Target: a lattice parameter c of 13.95 Å for K2HgO2 (I4/mmm), within 0.01 Å. Setting varied: share of K replaced by Rb. Method: PBEsol in VASP. Values are available at 0, 25, 50, 75 and 100 %. Other settings have no entries.

Run 1 is at 50 %. The result is 14.08 Å.

The result is above the target. A second run at 75 % shows the direction. It gives 14.14 Å.

The last step led away from the target. We turn back and run at 25 %. This gives 14.02 Å.

The last step went the right way but not far enough. The next run is at 0 %, further on. It gives 13.95 Å.

The result is within the tolerance, so no further run is needed.